Using PBE in VASP, we calculate the density of 13 crystals of space group P4/mmm one by one until we find a value within 0.200 g/cm³ of 2.334 g/cm³.

Each candidate's mean atomic mass is known beforehand and appears in the table below.

| candidate | mean atomic mass (u) |
|---|---|
| RbTaAs2 | 104.07 |
| BiAs4Se | 97.94 |
| Pb4TeSe3 | 149.16 |
| InAs | 94.87 |
| Ga2S | 57.17 |
| SrTiC | 49.17 |
| SrMo2Ge2 | 84.96 |
| Rb2Ag | 92.94 |
| Zn3Bi2 | 122.82 |
| Nb2Br | 88.57 |
| TaPb | 194.07 |
| Al2H | 18.32 |
| Li2ICl | 44.06 |

Earlier results for crystals of space group P4/mmm show that those with a higher mean atomic mass mostly have a higher density. We use this to guide the choice of the next candidate. Run 1: Ga2S, giving 3.313 g/cm³. Since the value is too high, the next choice is Li2ICl, whose mean atomic mass of 44.06 u is lower. It yields 3.240 g/cm³. That is above the target, so the next candidate should have a lower mean atomic mass: Al2H, whose mean atomic mass is 18.32 u. It gives 2.141 g/cm³. That meets the requirement, and this crystal is the one the search was after. The search took three runs.